# Finding the biaxial strain in the (0001) plane that gives TiNbAlC (P-6m2) a chosen strain normal to the plane

At what biaxial strain in the (0001) plane does the strain normal to the plane of TiNbAlC (P-6m2) come to -0.7 %, within 0.1 %? Calculations with PBEsol in Quantum ESPRESSO answer this. The available settings are limited to -1, -0.5, +0.5 and +1 %.

Starting at +0.5 %, the result is -0.3 %. Our current value is too high, and a crystal that is stretched in a plane usually gets thinner across it. The search therefore moves to +1 %, which gives -0.7 %. The result is close enough to the target, so we are done after two runs.